## Screening of crystals of space group Pm-3m for a target maximum zone-centre phonon frequency without LO shift

The task is to find, among 11 crystals of space group Pm-3m, one whose maximum zone-centre phonon frequency without LO shift equals 759 cm⁻¹ within 20 cm⁻¹. Each candidate is calculated in turn with SIESTA at the PBEsol level.

In the following table, the volume per atom known from earlier calculations is shown for each candidate.

| candidate | volume per atom (Å³) |
|---|---|
| TaV3C4 | 9.5 |
| Lu3AlC | 20.6 |
| Sc3GaO | 16.1 |
| Sn4SeS3 | 24.8 |
| Nb3MoN4 | 10.5 |
| Ba3AsN | 30.7 |
| Sc3AlO | 16.5 |
| Zn4TeSe3 | 20.0 |
| Sc3InO | 17.1 |
| Lu3TlC | 21.0 |
| Mg3ZnSe4 | 20.2 |

In earlier results for crystals of space group Pm-3m, the volume per atom and the maximum zone-centre phonon frequency without LO shift mostly change in opposite directions: a larger volume per atom is accompanied by a lower maximum zone-centre phonon frequency without LO shift. The choice of candidates follows this trend.

1. The search is begun with Sc3AlO, for which 504 cm⁻¹ is obtained.
2. The value falls short of the target. Next, TaV3C4 is chosen for its smaller volume per atom (9.5 Å³), and 758 cm⁻¹ is obtained.

This crystal is accordingly taken as the one that was looked for, and no further crystals are examined.